Target: a strain normal to the plane of -1.38 % for Li2TaNbS6 (R3), within 0.10 %. The biaxial strain in the (0001) plane is varied in PBE runs with VASP 6.6.1. Calculations can be done at -2, -1, +1 and +2 % and at no other settings.

First run at -1 %: 0.73 %. A crystal that is stretched in a plane usually gets thinner across it. With the current value too high, the next setting is +1 %, which yields -0.69 %. A straight line through the last two runs reaches the target at about +2.0 %. The nearest available setting, +2 %, gives -1.36 %. The target, -1.38 %, is reached within tolerance, so the search ends here after three runs.